We ask at which pressure the volume per atom of ZrVN2 (R-3m) reaches 10.05 Å³, within 0.01 Å³. We answer this with PBEsol calculations in VASP 6.6.1. Calculations are available only at 0, 2, 4, 6 and 8 GPa.

The first run, at 0 GPa, gives 10.12 Å³. The current result is too high. It is known that pressure lowers the volume per atom. This points to 4 GPa, which yields 9.98 Å³.

Fitting a straight line to the last two points gives roughly 2.0 GPa. The nearest setting we can use is 2 GPa. It returns 10.05 Å³. With this result inside the tolerance, the search stops.